The aim was a volume per atom of 15.23 Å³ for InN (wurtzite), within 0.03 Å³, by varying the biaxial strain in the (0001) plane. Calculations used PBEsol in ABINIT. Only -1.2, 0, +1.2 and +2.4 % are available as settings for the runs.

The run at 0 % gives 15.47 Å³.

It is known that stretching a crystal usually gives it more volume. The result so far was too high, so the next setting was -1.2 %. This gave 15.24 Å³. The search stops here, since the result matches 15.23 Å³ within the tolerance.